Picking a crystal by maximum zone-centre phonon frequency without LO shift among crystals of space group P-42m

The goal is a maximum zone-centre phonon frequency without LO shift of 708 cm⁻¹, within 20 cm⁻¹. There are 8 crystals of space group P-42m to choose from, and each is calculated with r2SCAN in the unnamed code only when needed. For each candidate, the mean nearest-neighbour distance was obtained in earlier calculations. The values are collected here.

```
candidate   mean nearest-neighbour distance (Å)
Si6GeSn                                    2.41
LiTaCu2Se4                                 2.46
Cu2ZnSnS4                                  2.32
TaCuAg2Te4                                 2.64
InAuO                                      2.10
HfGe3O8                                    1.82
LiTaCu2Te4                                 2.63
HfTi3O8                                    1.90
```

Earlier results for crystals of space group P-42m show that those with a larger mean nearest-neighbour distance mostly have a lower maximum zone-centre phonon frequency without LO shift, and this guides the choice.

We start with Cu2ZnSnS4. Its maximum zone-centre phonon frequency without LO shift comes out as 328 cm⁻¹.

Too low. A smaller mean nearest-neighbour distance is needed, so HfGe3O8 (1.82 Å) is next, giving 854 cm⁻¹.

Drawing a straight line through the last two results gives a mean nearest-neighbour distance of about 1.96 Å. The closest remaining candidate is HfTi3O8, at 1.90 Å, which gives 795 cm⁻¹.

A straight line through the last two results puts the target at a mean nearest-neighbour distance of about 2.02 Å. Among the candidates left, InAuO comes nearest (2.10 Å), and it gives 559 cm⁻¹.

The search ends here with no crystal found. The results and the guiding rule indicate that reaching the target of 708 cm⁻¹ would need a mean nearest-neighbour distance between 1.90 Å and 2.10 Å. None of the remaining candidates has a mean nearest-neighbour distance in that interval. Closest was HfTi3O8, at 795 cm⁻¹.